Search over biaxial strain in the (11-20) plane for a target strain normal to the plane of Ti4HgPbC2 (P-6m2)

The aim is to find the biaxial strain in the (11-20) plane at which Ti4HgPbC2 (P-6m2) has a strain normal to the plane of 0.8 %, within 0.1 %. Each run is a MACE-MPA-0 calculation in MACE. The choice of setting is restricted to -1, -0.5, +0.5 and +1 %.

Run 1, at +0.5 %: -0.4 %.

Value too low. The correction follows from the fact that a crystal that is stretched in a plane usually gets thinner across it, so -1 % is run next and gives 0.8 %.

This is within the tolerance, and the search ends after two runs.